At which pressure does the lattice parameter c of RbPbI2Br (Pmmm) come to 8.381 Å, within 0.010 Å? This was determined from optB88-vdW calculations in SIESTA 5.4.2. Only the settings 0, 1.5, 3 and 6 GPa are accessible in the present set of runs.

Our initial setting of 0 GPa gives 8.482 Å. At this stage the result was too high. It is known that pressure usually shortens the lattice parameters, so 3 GPa was chosen next, giving 8.317 Å.

At 1.5 GPa, the setting closest to the linear estimate of 1.8 GPa, the result is 8.385 Å. No further settings were tried, as this value falls within the tolerance. The search thus required three runs.